### Finding a target lattice parameter b for HfVSi4 (Amm2) by varying the pressure

At which pressure does the lattice parameter b of HfVSi4 (Amm2) reach 3.4581 Å, within 0.0060 Å? We answer this with calculations using PBE in the unnamed plane-wave code. Runs are available at 0, 5, 10 and 20 GPa and at no other settings.

A first calculation at 0 GPa yields 3.5668 Å. The value so far is too high. We know that pressure usually shortens the lattice parameters, so the next setting to try is 10 GPa. It gives 3.5046 Å. Drawing a straight line through the last two results, we expect the target near 17.5 GPa. We run at 20 GPa, the closest setting we can use, and get 3.4552 Å. This result is close enough to the target, so the search stops after three runs.